### Screening films that contain strontium by electron affinity

We look for a crystal among 11 films that contain strontium whose electron affinity is 1.04 eV, within 0.05 eV. The electron affinity is calculated with HSE06@PBE, using GPAW 26.7.0, for one candidate after the other. For the structure relaxation, r2SCAN was used, which is not the method behind the values shown here. From earlier calculations, the candidates have the following values of band gap.

\begin{tabular}{lrrr}
\hline
candidate & crystal structure & film & band gap (eV) \\
\hline
SrCaZn4P4(010) & C2/m & 8.0 Å & 2.04 \\
SrCl2(100) & Pnnm & 13.2 Å & 6.35 \\
SrWO4(001) & I4\_1/a & 8.9 Å & 6.24 \\
Sr4MgZnN4(100) & Cmmm & 5.4 Å & 1.15 \\
SrZrO3(001) & Pnma & 5.8 Å & 4.86 \\
SrHBr(100) & P4/nmm & 6.3 Å & 4.74 \\
SrSO3(010) & P2\_1/m & 10.5 Å & 5.42 \\
SrF2(110) & fluorite & 4.1 Å & 7.77 \\
Sr2SeS(110) & P4/mmm & 6.2 Å & 3.68 \\
BaSrTe2(001) & – & 13 Å, Ba at the surface & 2.34 \\
Sr2MgWO6(100) & I4/m & 5.5 Å & 4.61 \\
\hline
\end{tabular}

In earlier results for films that contain strontium, the band gap and the electron affinity mostly move in opposite directions, so a larger band gap points to a smaller electron affinity. This guides the choice.

A first calculation for SrZrO3(001) gives 1.69 eV.

That is too high. Moving to a larger band gap, we take SrF2(110), whose band gap is 7.77 eV. Its result is 1.02 eV.

That is close enough to 1.04 eV, and the search among the crystals is complete.